# Locating a target band gap for Na3BiSe3 (P2_13) by varying the pressure

To find the pressure that brings the band gap of Na3BiSe3 (P2_13) to 2.52 eV within 0.01 eV, a series of HSE06 calculations was run in VASP 6.6.1. Before these calculations, the structures were relaxed using PBE. Calculations are, however, available only at 0, 0.5, 1 and 2 GPa, so the answer must be drawn from these settings alone.

The calculation at 0 GPa returns 2.55 eV. 0.5 GPa is taken next, because the first run, made at the outermost setting, returned a value that was too high and so left only one direction open. The value at 0.5 GPa is 2.52 eV. This falls within the tolerance, and the search concludes after two runs.